Using PBEsol in VASP, I searched 10 crystals of space group P-4m2 that contain tungsten for a mean nearest-neighbour distance of 2.6103 Å, within 0.0200 Å, one calculation at a time. Here is the mean atomic mass of each candidate, known in advance:

| candidate | mean atomic mass (u) |
|---|---|
| NbW7 | 172 |
| Co3Ni3PtW | 91 |
| Co4Ni3W | 74 |
| Hf3WO8 | 71 |
| ZrHf2WO8 | 63 |
| WSnS4 | 72 |
| TiW7 | 167 |
| Co3Pd3PtW | 109 |
| WSiC2 | 59 |
| FeCo3Cu3W | 76 |

In earlier results for crystals of space group P-4m2 that contain tungsten, a higher mean atomic mass is mostly paired with a larger mean nearest-neighbour distance. I used that pattern to decide which candidate to try.

I began with Co4Ni3W and got 2.4627 Å.

The value is too low, so the next candidate has a higher mean atomic mass: Co3Ni3PtW, at 91 u, giving 2.5058 Å.

That is too low, so next comes a crystal with a higher mean atomic mass: Co3Pd3PtW, with 109 u. It gives 2.5797 Å.

The result is below the target, so I picked TiW7, whose mean atomic mass is higher at 167 u. It gives 2.5835 Å.

Falling short of the target, I turned to a crystal with a higher mean atomic mass, NbW7 at 172 u. It gives 2.5971 Å.

This crystal fits the target of 2.6103 Å, and I stopped there after five runs.